**Adjustment of biaxial strain in the (0001) plane to reach a set density for Al2Ga5InSe8 (P3m1)**

Calculations with PBE+D3(BJ) in GPAW 26.7.0 were used to find at which biaxial strain in the (0001) plane the density of Al2Ga5InSe8 (P3m1) came to 4.645 g/cm³, within 0.020 g/cm³. Only the settings -3, -1.5, 0, +1.5 and +3 % were open to calculation.

At -3 %, the starting point, the result was 4.957 g/cm³. The result up to this point was too high. Because stretching a crystal usually lowers its density, the setting was changed to -1.5 %. This gave 4.847 g/cm³.

A straight line through the last two runs reached the target at about +1.3 %. The nearest available setting, +1.5 %, gave 4.648 g/cm³. This lay within the tolerance, and no further settings were tried.

The runs were entered in the following table in the order in which they were performed.

| strain (%) | density (g/cm³) |
|---|---|
| -3 | 4.957 |
| -1.5 | 4.847 |
| 1.5 | 4.648 |